Tuning the change in volume per atom of TiN (rock salt) by pressure

We searched for the pressure that brought the change in volume per atom of TiN (rock salt) to -0.948 %, to within 0.200 %, using PET-OMat-S calculations in UPET. Only a fixed set of settings was available for the simulations: 3, 6, 9 and 12 GPa.

Starting at 9 GPa, the calculation returned -3.108 %.

Since the result fell short and a single run said nothing about the direction, 3 GPa was tried next. It gave -1.063 %.

This result fell within the tolerance, so no further runs were needed. In all, the search took two runs.